## Tuning the density of KLaO2 (R-3m) by biaxial strain in the (10-10) plane

The aim here is to find the biaxial strain in the (10-10) plane at which the density of KLaO2 (R-3m) reaches 4.89 g/cm³, within 0.01 g/cm³. The calculations use LDA in VASP 6.6.1. Only the settings 0, +1.2, +2.4 and +3.6 % were available for the calculations.

The search begins at 0 %, with a result of 4.96 g/cm³. The value so far is too high. Since stretching a crystal usually lowers its density, the next setting should lie on the side that corrects this, so we try +1.2 %, which gives 4.88 g/cm³. That meets the target: at +1.2 % the value is 4.88 g/cm³, after two runs in total. From interpolation between the runs, exactly 4.89 g/cm³ corresponds to roughly +1.05 %.